A volume per atom of 12.18 Å³, within 0.90 Å³, is to be found among 10 crystals of space group P2. Calculations with PBE in the unnamed code are carried out for one candidate at a time. For all candidates the mean atomic mass is known in advance. The values are given in the following table.

```
candidate      mean atomic mass (u)
GeBiSbTe4                     130.5
HfTi2SnO8                      43.4
TaNbAl4                        63.6
GeSnBi2Sb2S8                   79.2
Al2Ga2SbAs2P                   62.0
GeSnBi2Sb2Se8                 106.0
TiVSi2Ge2                      50.0
GeSnBi2Sb2Te8                 133.8
SnBiSbTe4                     137.1
Lu2TaNbO8                      62.6
```

In earlier results for crystals of space group P2, the volume per atom mostly rises with the mean atomic mass, a higher mean atomic mass going with a larger volume per atom. This trend guides the selection.

The calculation is first performed for TaNbAl4, yielding a volume per atom of 16.88 Å³.

A crystal with a lower mean atomic mass is needed because the last value is too high. The choice falls on HfTi2SnO8 (mean atomic mass 43.4 u), which gives 13.01 Å³.

The target of 12.18 Å³ is met within the tolerance, and the search among the crystals ends here.